We seek the strain along [11-20] under uniaxial stress for which the mean nearest-neighbour distance of TiFe2BiO6 (R3) equals 2.0028 Å within 0.0004 Å. The calculations are done with PET-OMat-S using UPET. Runs were possible only at the settings -2.25, -1.5, -0.75 and 0 %.

Run one is at -2.25 %, with a result of 1.9941 Å. The result so far is too low. It is known that stretching a crystal usually moves its atoms apart. The next run therefore uses -1.5 %. It gives 1.9968 Å.

The last two runs suggest, on a straight line, a setting of about +0.17 %. The closest available choice is 0 %, which gives 2.0028 Å. The tolerance is met, and the search stops after three runs.